The search looked for a Young's modulus of 37.6 GPa, within 1.0 GPa, among 10 crystals of space group I-4m2 that contain selenium. Each candidate was calculated in turn in UPET at the PET-MAD-S 1.6 level.

Values of mean nearest-neighbour distance from earlier calculations were available for all candidates and are given below.

| candidate | mean nearest-neighbour distance (Å) |
|---|---|
| Mg2Zn3SeS4 | 2.389 |
| Hg5TeSe4 | 2.705 |
| Hg5SeS4 | 2.584 |
| Cd2HgSeS2 | 2.574 |
| Mg2Zn2HgSe5 | 2.520 |
| MgCu2SeS2 | 2.300 |
| Mg3Te2Se | 2.700 |
| ZnHg4Se5 | 2.620 |
| Zn3Be2Se4S | 2.322 |
| MgCd4Te3Se2 | 2.730 |

For crystals of space group I-4m2 that contain selenium, earlier results indicated that the Young's modulus was mostly lower where the mean nearest-neighbour distance was larger. This rule guided the search.

The search began with Hg5SeS4, which gave 34.4 GPa. To raise the value, Cd2HgSeS2 was calculated next, its mean nearest-neighbour distance being 2.574 Å and thus smaller. The result was 37.9 GPa. As this crystal met the target of 37.6 GPa, it was taken as the result of the search.